For PtRu (WC type), which pressure brings the lattice parameter c to 4.337 Å, give or take 0.002 Å? We find out by running AM05 in VASP. Only the settings 0, 2, 4, 6 and 8 GPa can actually be computed here.

The first run, at 0 GPa, gives 4.359 Å. We are too high at the moment. Recall that pressure usually shortens the lattice parameters. Following that, we try 2 GPa next, which gives 4.351 Å. From a linear estimate, the target should lie near 5.5 GPa. The closest setting available is 6 GPa, giving 4.336 Å. That is within the tolerance, so the search ends here after three runs.